Question: which of 13 crystals of four elements has a band gap of 2.8 eV, within 0.2 eV? We calculate the band gap with HSE06 in VASP, one candidate at a time. The geometries come from an earlier relaxation with r2SCAN, not from the method used for the values.

Known beforehand, the mean atomic mass of the candidates:

```
candidate              mean atomic mass (u)
ZnPbSbAs (I2_12_12_1)                 117.3
Li3Fe3PtO8 (R-3m)                      34.1
Mg3Si2GeSb6 (P31m)                     77.7
Al4GaInN6 (Cm)                         31.4
KLaTi2O6 (I-42m)                       37.0
GeSnSb2Te5 (Cm)                       119.2
La4C4S3O (Cm)                          59.7
ZnCu2PbS4 (Ama2)                       66.0
ScTaGe2O6 (Fm-3m)                      46.7
Mg3Zn3Te5S (P3m1)                      78.3
KAs4BrO6 (P6/mmm)                      42.9
AlIn7Sb2N6 (Pm)                        72.4
HfTiPb2O6 (Amm2)                       73.7
```

The choice is guided by earlier results for crystals of four elements, in which a higher mean atomic mass mostly meant a smaller band gap. First candidate: Al4GaInN6. Its band gap comes out at 3.6 eV. Above target. Next is KAs4BrO6, with a higher mean atomic mass of 42.9 u. Result: 4.2 eV. The result for KAs4BrO6 moved away from the target, against the rule of thumb. So the mean atomic mass is not all that counts. The search goes on. Since that is too high, we pick a crystal with a higher mean atomic mass, namely ZnCu2PbS4 at 66.0 u. It gives 0.0 eV. On a straight line through the last two points, the target needs a mean atomic mass of roughly 50.6 u. Nearest among those left: ScTaGe2O6, at 46.7 u. It gives 2.8 eV. This is the crystal that was sought, with a value matching 2.8 eV.